We look for the share of In replaced by Ga that brings the lattice parameter c of AlIn5Sb6 (Pm) to 10.592 Å, allowing a deviation of 0.030 Å. Each run uses LDA in VASP. We are restricted to runs at 0, 40, 60, 80 and 100 %.

The search begins with a run at 60 %, which gives 10.742 Å.

The value is above the target. With only one run, the direction is not yet known, so we try 80 % as well and obtain 10.611 Å.

This is within the tolerance of the target, so the search ends here.